This search looks for the biaxial strain in the (001) plane that gives GaIn3Sb2As2 (Fmm2) a volume per atom of 29.51 Å³, allowing 0.04 Å³. All runs are done in CP2K with LDA. For this search, runs are limited to -1.5, -0.75, 0, +0.75 and +1.5 %.

A first calculation at −0.75 % gives 28.90 Å³. With the result too low, the search turns to the side indicated by physics: stretching a crystal usually gives it more volume. Accordingly, +0.75 % is run next and returns 29.31 Å³. By a linear estimate through the last two points, the target lies at about +1.48 %. The next run uses +1.5 % and yields 29.50 Å³. Result 29.50 Å³ at +1.5 % satisfies the target. The search ends after three runs.